The goal is an elastic constant C11 of 207.0 GPa, within 5.0 GPa, among 10 crystals that contain copper. We calculate candidates one by one with PBE in the unnamed plane-wave code.

The following table gives the volume per atom of the candidates, taken from earlier calculations.

```
candidate  structure  volume per atom (Å³)
Al4CuIr         R-3m                 16.72
AlCuO2      P6_3/mmc                 10.25
InNiCu2        F-43m                 13.91
CuAuSnBi        P3m1                 22.99
Ni2CuSb      Heusler                 13.48
InCuO2      P6_3/mmc                 14.23
Al2CoCu      Heusler                 12.43
GaCuO2      P6_3/mmc                 11.37
Cu4SO          P-43m                 16.36
YCu        CsCl type                 21.11
```

The choice of candidates follows earlier results for crystals that contain copper, in which those with a larger volume per atom mostly show a lower elastic constant C11. Our first calculation, for Cu4SO, yields 93.5 GPa. This is too low, so we move to a crystal with a smaller volume per atom: AlCuO2, with 10.25 Å³. It gives 282.8 GPa. Fitting a straight line to the last two results gives about 12.70 Å³ for the volume per atom. The closest candidate left is Al2CoCu (12.43 Å³), which yields 184.8 GPa. From the last two points, a straight line gave about 11.94 Å³ for the volume per atom at the target. GaCuO2, with 11.37 Å³, was nearest among those left and gave 220.8 GPa. The search ends here without a match. The results so far and the search rule place the wanted crystal at a volume per atom between 11.37 Å³ and 12.43 Å³, but none of the untried candidates falls in that range. The closest result is that of GaCuO2, at 220.8 GPa.